This section determines the biaxial strain in the (001) plane for which the volume per atom of GaP (zinc blende) is 20.502 Å³ within 0.030 Å³. All runs use revTPSS in VASP 6.6.1. Runs are available at -0.8, 0, +0.8 and +1.6 % and at no intermediate or further settings.

At 0 %, the first calculation gives 20.329 Å³. So far the result is too low. From physics, stretching a crystal usually gives it more volume. Accordingly, +0.8 % was run next, and it gave 20.508 Å³. The result is within the tolerance, which ends the search. In total, two runs were needed.